The question here is which biaxial strain in the (001) plane sets the mean nearest-neighbour distance of GaP (zinc blende) to 2.349 Å, within 0.001 Å, and we answer it with PBEsol calculations in VASP. The available settings are -1, -0.5, 0, +0.5 and +1 %, and no others.

Our first run uses +0.5 % and returns 2.358 Å. The value so far is too high. Since stretching a crystal usually moves its atoms apart, the next run moves to -0.5 %, which gives 2.349 Å. The value falls within the tolerance, and the search concludes here.